This section determines the thickness of a film with (100) faces at which CO2 (P4_12_12) has a mean nearest-neighbour distance of 1.3138 Å, within 0.0040 Å, using r2SCAN in the unnamed code. Calculations can only be run at 4, 6, 8 and 9.9 Å.

With the first setting, 6 Å, the value is 1.2875 Å.
The result falls short of the target. To find which way to move, a second run is made at 4 Å, with 1.2360 Å.
Since the last step moved away from the target, the search turns to 9.9 Å on the other side, which gives 1.3143 Å.
With this, the search is complete after three runs.